# Dependence of the mean nearest-neighbour distance of YCu (CsCl type) on share of Y replaced by Sc

For YCu (CsCl type), the share of Y replaced by Sc is sought that gives a mean nearest-neighbour distance of 2.88 Å to within 0.01 Å. Each setting is evaluated with PBEsol in GPAW. Calculations are available only at 0, 25, 50, 75 and 100 %, so the question can be answered only for these settings.

A first calculation is made at 0 % and gives 2.97 Å.

Because the opening run at the extreme end of the range already produced a value above the target, the search could move in one direction only. At 25 % the result was 2.92 Å.

Drawing a straight line through the two most recent results puts the target near 45 %. The closest setting that can be used, 50 %, yields 2.88 Å.

That value is acceptable, and the search is complete.